Tuning the mean nearest-neighbour distance of AlInP2 (R3m) by thickness of a film with (11-20) faces

For AlInP2 (R3m), we look for the thickness of a film with (11-20) faces that gives a mean nearest-neighbour distance of 2.412 Å within 0.001 Å, using PBE calculations in the unnamed code. Runs are possible only at 4, 8.1, 12.1 and 16.2 Å, and the search therefore stays within this set.

Starting at 4 Å, we find 2.366 Å. The first run uses the outermost setting and returns a value that is too low, so every remaining candidate lies on one side of it. The next run uses 8.1 Å and gives 2.405 Å. The direction is right and the step too small. We run next at 12.1 Å, which yields 2.412 Å. That meets the tolerance, so no further run is needed.

Below we list the runs described so far, one row per run, in order of execution.

```json
[
  {"thickness (Å)": 4, "mean nearest-neighbour distance (Å)": 2.366},
  {"thickness (Å)": 8.1, "mean nearest-neighbour distance (Å)": 2.405},
  {"thickness (Å)": 12.1, "mean nearest-neighbour distance (Å)": 2.412}
]
```